The goal is a shortest interatomic distance of 2.437 Å for GaAs (zinc blende), give or take 0.001 Å. The question is what uniaxial strain along z gets there. We use r2SCAN calculations in the unnamed code to find out. Runs were possible at a fixed set of settings only. These were -2, -1.5, -0.5 and 0 %.

The first run is at −0.5 %. It gives 2.450 Å.

The search tries −2 % next and gets 2.437 Å. The reason for this choice is simple. The value was too high, and stretching a crystal usually moves its atoms apart.

This is close enough to the target of 2.437 Å. The search stops after two runs.